Matching a target density among crystals of two elements

To find which of 10 crystals of two elements came to a density of 1.5 g/cm³, within 0.2 g/cm³, candidates were calculated singly in the unnamed code with r2SCAN+D3(BJ). For all candidates, the mean atomic mass was known beforehand:

```
candidate	mean atomic mass (u)
KO3 (I4/mcm)	21.77
MoS2 (R3m)	53.36
TiAl2 (I4/mmm)	33.94
SiF4 (C2/c)	20.82
HfO2 (P4_2/nmc)	70.16
TiSe2 (R3m)	68.60
SiS2 (Ibam)	30.74
ZnS (R3m)	48.72
Bi2Te3 (R-3m)	160.15
CuSn4 (Ccce)	107.68
```

For crystals of two elements, earlier results indicated that the density was mostly higher where the mean atomic mass was higher. This rule guided the search.

First, SiS2 was taken, giving a density of 2.1 g/cm³. The result was too high, so a crystal with a lower mean atomic mass was taken next: KO3, whose mean atomic mass is 21.77 u. It gave 1.5 g/cm³. As this crystal met the target of 1.5 g/cm³, it was taken as the result of the search.